Exercise: at which share of In replaced by Al does the Debye temperature of InN (zinc blende) reach 781.00 K, within 50.00 K? Calculations with PBEsol in VASP answer this. We may compute the crystal at 25, 50, 75 and 100 % and at no other setting.

Run 1, at 75 %, gives 676.96 K. The value is below the target, but one point gives no direction. A second run at 50 % gives 536.93 K. Drawing a straight line through the last two points puts the target near 94 %. We run the nearest setting, 100 %, and get 917.47 K. Neither 75 % nor 100 % is within the tolerance, although 781.00 K lies between their results. Of the two, 75 % is closer, with 676.96 K. Straight-line interpolation puts the target at about 86 %.

All runs described above appear in the table below, in the sequence in which they were carried out.

| share replaced (%) | elastic Debye temperature (K) |
|---|---|
| 75 | 676.96 |
| 50 | 536.93 |
| 100 | 917.47 |